### Looking through crystals of space group Pmm2 for a target volume per atom

This search goes through 10 crystals of space group Pmm2, calculating one volume per atom at a time with MACE-MPA-0 in MACE, until one comes within 0.80 Å³ of 10.98 Å³.

The following table shows the known mean atomic mass of each candidate.

| candidate | mean atomic mass (u) |
|---|---|
| HfSi2Ge2Sn3O16 | 41.33 |
| ZnCdCu2O4 | 46.11 |
| ZrSiGe2 | 66.14 |
| Zr4Hf3Si | 116.06 |
| CsRb5Au2Ge8 | 95.95 |
| Ti3Ir2W3 | 134.95 |
| TiNbPb2O6 | 65.12 |
| ScGe2Bi3Te4Se4 | 117.39 |
| Al2GaBAs4 | 54.27 |
| Zn3In | 77.74 |

Earlier results for crystals of space group Pmm2 show that those with a higher mean atomic mass mostly have a larger volume per atom. We use this to guide the choice of the next candidate.

For Zr4Hf3Si, the first candidate, the calculated volume per atom is 21.49 Å³. Too high. The next choice is Zn3In, with a lower mean atomic mass of 77.74 u, and it yields 18.81 Å³. That is too high. Moving to a lower mean atomic mass, we take ZnCdCu2O4, whose mean atomic mass is 46.11 u. Its result is 10.87 Å³. With a result this close to 10.98 Å³, this crystal is the answer, found after three runs.